My aim was to find the share of In replaced by Al for which the lattice parameter a of GaIn2Sb3 (Cc) comes to 13.57 Å with an accuracy of 0.03 Å. I did this with r2SCAN in VASP 6.6.1. The settings available to me were 0, 25, 50, 75 and 100 %, and no others.

I began with a run at 100 %, which gave 13.04 Å. Since I had started at one end of the range and the result was too low, I could only move in one direction. I chose 50 % next, and it gave 13.29 Å. To go further in the same direction, I ran 25 % next and obtained 13.43 Å. The last step went the right way but not far enough, so I went further on to 0 %. This gave 13.56 Å. The result is within the tolerance, which ended the search after four runs.